The pressure that gives LaScO3 (P3m1) a chosen band gap

The target is a band gap of 5.14 eV for LaScO3 (P3m1), within 0.01 eV. The setting to vary is pressure. Each run uses HSE06 in PySCF 2.15.1. The geometries were not relaxed in this step. They had been relaxed with r2SCAN before. The settings at which a calculation may be performed are restricted to 0, 4, 8 and 16 GPa.

Start at 0 GPa. The result is 5.06 eV.

The first run used a setting at one end of the range. Its result was too low. Only settings on one side remain. The next run uses 4 GPa. It gives 5.14 eV. This result is within the tolerance. In total the search used two runs.